Among 17 crystals of space group Pnma, which has a minimum direct gap of 7.13 eV, within 0.10 eV? We calculate the minimum direct gap for one candidate after another with PBEsol in VASP. Values of formation energy for the candidates, known from earlier calculations, are given in the table.

```
candidate	formation energy (eV/atom)
ZnSiO3	-2.176
Y2Se2O	-2.551
La2S2O	-2.735
SrF2	-3.927
InPO4	-2.113
ZnAgF3	-1.726
LaLuSe3	-1.915
LiAgTe	-0.457
Na2S	-1.038
CsPbCl3	-1.551
ZnSO4	-1.519
BiSbSe3	-0.309
SrGaBO4	-2.550
LiInTe	-0.559
RbBaI3	-1.860
LuGaO3	-2.798
CaTiO3	-3.283
```

Earlier results for crystals of space group Pnma show that those with a higher formation energy mostly have a smaller minimum direct gap. This guides the choice of the next candidate.

For La2S2O, the first candidate, the calculation gives 1.98 eV.

The result falls short of the target. We therefore choose SrF2, whose formation energy is lower (−3.927 eV/atom), and obtain 7.15 eV.

This is the required crystal. The search took two runs.